**Worked exercise: searching crystals of space group Pm that contain nitrogen for a given band gap**

The task is to find, among 11 crystals of space group Pm that contain nitrogen, a crystal with a band gap of 2.433 eV, within 0.100 eV. The band gap is computed for one candidate after another, using PBE0@PBE in GPAW 26.7.0. All crystal structures had been optimized with PBE before the calculations. The mean atomic mass of each candidate is already known. It is listed below.

| candidate | mean atomic mass (u) |
|---|---|
| HfSi2Ge3N8 | 40.3 |
| Si3GeSn2N8 | 36.2 |
| ZrHfSi2Ge2N8 | 41.7 |
| ZrSi4GeN8 | 27.7 |
| AlIn3N4 | 53.4 |
| Zr3Si3N8 | 33.6 |
| Si2Ge3SnN8 | 36.1 |
| Si3Ge3N8 | 29.6 |
| Si2GeSn2CN8 | 35.0 |
| ZrSi2N4 | 29.1 |
| Si5GeN8 | 23.2 |

Among crystals of space group Pm that contain nitrogen, a higher mean atomic mass mostly goes with a smaller band gap. This is known from earlier results. It helps us choose the next candidate.

1. The first candidate is AlIn3N4. Its band gap comes out as 1.850 eV.
2. This is too low. So we choose a crystal with a lower mean atomic mass: HfSi2Ge3N8, with 40.3 u. It gives 4.318 eV.
3. This is too high. So we choose a crystal with a higher mean atomic mass: ZrHfSi2Ge2N8, with 41.7 u. It gives 3.923 eV.

The results so far, together with the rule that guided the search, place the wanted crystal at a mean atomic mass between 41.7 u and 53.4 u. None of the untried candidates has a mean atomic mass in that range. The closest result was that of AlIn3N4, at 1.850 eV. The search therefore ends here without a match.